# Which of the crystals of two elements reaches a target density

The aim is to find, among 12 crystals of two elements, a crystal with a density of 3.784 g/cm³ within 0.400 g/cm³. Candidates are calculated one after another with PET-OMat-S in UPET 0.3.1. The known values of the mean atomic mass for all candidates are as follows.

\begin{tabular}{lr}
\hline
candidate & mean atomic mass (u) \\
\hline
Lu2O3 (P-3m1) & 80 \\
SiSe2 (I-42d) & 62 \\
LiHf2 (I4/mmm) & 121 \\
Al3Ga (P2\_1/m) & 38 \\
SnO2 (P3\_221) & 50 \\
Al3Mo2 (I4/mmm) & 55 \\
AlSn3 (P-6m2) & 96 \\
Fe3Au (Cu3Au type) & 91 \\
Ta3Fe (Fm-3m) & 150 \\
AlCu (P4/nmm) & 45 \\
In2Pt3 (P6\_3/mmc) & 163 \\
Fe2N3 (P-3m1) & 31 \\
\hline
\end{tabular}

Earlier results for crystals of two elements show that those with a higher mean atomic mass mostly have a higher density. This guides the choice of candidates.

Calculating AlSn3 first gives a density of 6.195 g/cm³. This is too high, so a crystal with a lower mean atomic mass is tried next: SiSe2, whose mean atomic mass is 62 u. It gives 3.701 g/cm³. That matches the target of 3.784 g/cm³, so this is the crystal that was sought.